Among 16 crystals that contain calcium, one is to be found whose formation energy equals -1.25 eV/atom within a tolerance of 0.10 eV/atom. The candidates are calculated one after another, with r2SCAN in VASP 6.6.1. The table below lists the mean nearest-neighbour distance of the candidates, taken from earlier calculations.

```json
[
  {"candidate": "SrCa3Si8", "structure": "C222", "mean nearest-neighbour distance (Å)": 2.5731},
  {"candidate": "CaCdPb", "structure": "P-62m", "mean nearest-neighbour distance (Å)": 3.1002},
  {"candidate": "SrCa2SbN", "structure": "P4/mmm", "mean nearest-neighbour distance (Å)": 2.6764},
  {"candidate": "Ca3HfTi2O9", "structure": "P-3m1", "mean nearest-neighbour distance (Å)": 2.0699},
  {"candidate": "Ca2AuP", "structure": "Heusler", "mean nearest-neighbour distance (Å)": 3.0887},
  {"candidate": "SrCaN", "structure": "P2/m", "mean nearest-neighbour distance (Å)": 2.4781},
  {"candidate": "BaCaPd4Sb4", "structure": "I4/mmm", "mean nearest-neighbour distance (Å)": 2.8691},
  {"candidate": "CaZn5Te6", "structure": "P-31m", "mean nearest-neighbour distance (Å)": 2.8916},
  {"candidate": "BaCaTi2O6", "structure": "P4mm", "mean nearest-neighbour distance (Å)": 2.0732},
  {"candidate": "Ca3ZnO4", "structure": "Cmmm", "mean nearest-neighbour distance (Å)": 2.3133},
  {"candidate": "CaSnBi2", "structure": "P4/mmm", "mean nearest-neighbour distance (Å)": 3.4235},
  {"candidate": "CaV2O6", "structure": "C2/m", "mean nearest-neighbour distance (Å)": 1.7809},
  {"candidate": "CaVO3", "structure": "Cmcm", "mean nearest-neighbour distance (Å)": 1.8929},
  {"candidate": "RbCa2AsSe", "structure": "I-4m2", "mean nearest-neighbour distance (Å)": 2.9248},
  {"candidate": "Ca4ZnBi", "structure": "P4mm", "mean nearest-neighbour distance (Å)": 3.1980},
  {"candidate": "Ca2NF", "structure": "P-3m1", "mean nearest-neighbour distance (Å)": 2.4447}
]
```

For crystals that contain calcium, earlier results indicate that the formation energy is mostly higher where the mean nearest-neighbour distance is larger. This trend is used in choosing the next candidate. A first calculation is made for CaSnBi2, giving -0.37 eV/atom. A value above the target calls for a crystal with a smaller mean nearest-neighbour distance. The choice falls on Ca2AuP (3.0887 Å), which yields -1.03 eV/atom. Drawing a straight line through the two most recent results places the target near a mean nearest-neighbour distance of 2.9771 Å. The candidate closest to this is RbCa2AsSe (2.9248 Å), which yields -1.24 eV/atom. This crystal is therefore the one sought, and the search is ended.